The band gap of crystals of space group Cmc2_1 and the search for a target value

Using LAK in VASP 6.6.1, we calculate the band gap of 9 crystals of space group Cmc2_1 one by one until a value of 1.577 eV, within 0.200 eV, is found. The crystal structures used here had been relaxed beforehand with r2SCAN. The known values of the mean atomic mass for all candidates are collected in the table below.

| candidate | mean atomic mass (u) |
|---|---|
| ZnCd2Te3 | 112.17 |
| Cs2Te3 | 129.72 |
| MoP2 | 52.63 |
| Mg3Ti2O7 | 23.39 |
| WAs2 | 111.23 |
| Mg3Hf2O7 | 45.16 |
| Zn2CdTe3 | 104.33 |
| Al3As2N | 40.80 |
| Mg3Zr2O7 | 30.61 |

We know from earlier results that, within crystals of space group Cmc2_1, a higher mean atomic mass usually comes with a smaller band gap, and we let this guide the choice.

The first candidate is Mg3Hf2O7. Its band gap is 5.507 eV.

The result lies above the target, and we therefore turn to a crystal with a higher mean atomic mass: Cs2Te3, whose mean atomic mass is 129.72 u. It gives 0.917 eV.

From a straight line through the two latest results, the target should be near a mean atomic mass of 117.56 u. The nearest candidate left is ZnCd2Te3, at 112.17 u, with a result of 1.564 eV.

Since the result falls within the tolerance, the search ends with this crystal.